We search 11 crystals of four elements for a formation energy of -0.6252 eV/atom, allowing 0.0800 eV/atom. One candidate at a time is calculated with MACE-MPA-0 in MACE.

Table: volume per atom for each candidate, taken from earlier calculations.

| candidate | volume per atom (Å³) |
|---|---|
| GaTlTeSe (P4mm) | 26.742 |
| Ge4TeSeS2 (I-4m2) | 22.612 |
| AlGaIn2As4 (P-42m) | 26.578 |
| MgHgGe2As4 (I-4) | 26.086 |
| La2AuPdSi4 (Amm2) | 20.518 |
| NaLaRu2O6 (Imm2) | 12.040 |
| Hf2TaNbC4 (P4/mmm) | 11.891 |
| HfSnPb2O6 (I4mm) | 14.383 |
| SrEuTi2O6 (P4/mmm) | 12.268 |
| LaCuPO (R-3m) | 17.484 |
| Li2InSbSe4 (I-4m2) | 22.715 |

Guide for the search: in earlier results for crystals of four elements, a larger volume per atom mostly came with a higher formation energy.

For the first candidate, NaLaRu2O6, the result is -1.8394 eV/atom. Too low, so we move to a larger volume per atom. For La2AuPdSi4, with 20.518 Å³, the result is -0.5851 eV/atom. This crystal is the one sought, and the search ends.